### Selection from crystals that contain aluminium by formation energy

Calculations with PET-MAD-S 1.6 in UPET are performed on one candidate at a time to find which of 10 crystals that contain aluminium has a formation energy of −0.3497 eV/atom, within 0.0400 eV/atom.

Earlier calculations provide the mean nearest-neighbour distance for each candidate, as summarized below.

| candidate | mean nearest-neighbour distance (Å) |
|---|---|
| AlGa3In4Sb4As4 (R3m) | 2.552 |
| Al2CuSiN4 (P-6m2) | 1.857 |
| Al2InBP4 (R3m) | 2.248 |
| Sc2AlInN4 (R-3m) | 2.192 |
| AlIn2AsP2 (P-3m1) | 2.669 |
| Al2GaIn2P5 (R3m) | 2.400 |
| Y2Sc2Al3N7 (R-3m) | 2.189 |
| Al2Ga2SbAs3 (R3m) | 2.478 |
| Zn3Al3Sb2AsSe3 (Cm) | 2.483 |
| AlInAsP (R3m) | 2.475 |

Earlier results for crystals that contain aluminium show that those with a larger mean nearest-neighbour distance mostly have a higher formation energy. This trend was used to guide the choice of candidates. The first crystal examined is Sc2AlInN4, and its formation energy is −1.3975 eV/atom. The value is too low, and AlIn2AsP2, having a larger mean nearest-neighbour distance of 2.669 Å, is therefore examined. It gives −0.1802 eV/atom. A straight-line estimate through the latest two results gives a mean nearest-neighbour distance of about 2.603 Å. Of the candidates not yet calculated, AlGa3In4Sb4As4 lies nearest, at 2.552 Å, and yields −0.3214 eV/atom. The target of −0.3497 eV/atom is reached within the tolerance, and the search was completed after three runs with this crystal.